Target: a density of 5.417 g/cm³ for Sb4Se3S3 (P2_1/m), within 0.006 g/cm³. The setting to vary is the biaxial strain in the (001) plane. All runs use PBE+D3(BJ) in VASP. Settings are fixed in advance. They are -1, -0.5, 0, +0.5 and +1 %, and runs are possible at these only.

The search starts at 0 %. The result is 5.459 g/cm³. So far the result is too high. Since stretching a crystal usually lowers its density, the search moves to +1 %. That run gives 5.399 g/cm³. The last two runs define a straight line. It meets the target near +0.70 %. The run is made at +0.5 %, the nearest setting, and gives 5.429 g/cm³. No setting meets the target. Its value, 5.417 g/cm³, falls between the results for +0.5 % and +1 %. These two settings are neighbours. Both miss by more than the tolerance. +0.5 % comes closest, with 5.429 g/cm³. Linear interpolation puts the target at about +0.70 %.

The runs above are summarized in the table below. They are listed in the sequence in which they were run.

\begin{tabular}{lr}
\hline
strain (\%) & density (g/cm³) \\
\hline
0 & 5.459 \\
1 & 5.399 \\
0.5 & 5.429 \\
\hline
\end{tabular}